### Step by step: choosing the strain along [0001] under uniaxial stress for a wanted mean nearest-neighbour distance in WN2 (P6_3/mmc)

Here we want to know what strain along [0001] under uniaxial stress brings the mean nearest-neighbour distance of WN2 (P6_3/mmc) to 1.650 Å, within a tolerance of 0.002 Å. Each step is a calculation with PET-OMat-S using UPET 0.3.1. Before you choose, check which settings are available. The calculations exist only for -2.4, -1.2, 0, +1.2 and +2.4 %.

At 0 %, the first run comes out at 1.642 Å. So far the value is too low. Since stretching a crystal usually moves its atoms apart, the next setting should lie on the side this points to, so we try +1.2 %. It gives 1.650 Å. Here the result matches the target of 1.650 Å within the tolerance, and the search ends.